**The share of Se replaced by S at which GaCuSe2 (I-42d) attains a prescribed lattice parameter a**

The question is at which share of Se replaced by S the lattice parameter a of GaCuSe2 (I-42d) reaches 5.51 Å, within 0.01 Å. It is answered by calculations with r2SCAN+D3(BJ)-ATM in the unnamed plane-wave code. At settings other than 0, 25, 50, 75 and 100 %, no runs could be done.

The search begins at 0 %, where the result is 5.59 Å. The value from the first run is too high, and that run used the extreme setting. Accordingly, the search continues on the one remaining side with 50 %, which gives 5.44 Å. A linear estimate from the last two results places the target near 27 %. The run is made at 25 %, the closest available setting, and yields 5.51 Å. The result therefore agrees with the target of 5.51 Å within the tolerance, and no further run is needed.

The runs are summarized below in the order in which they were performed.

| share replaced (%) | a (Å) |
|---|---|
| 0 | 5.59 |
| 50 | 5.44 |
| 25 | 5.51 |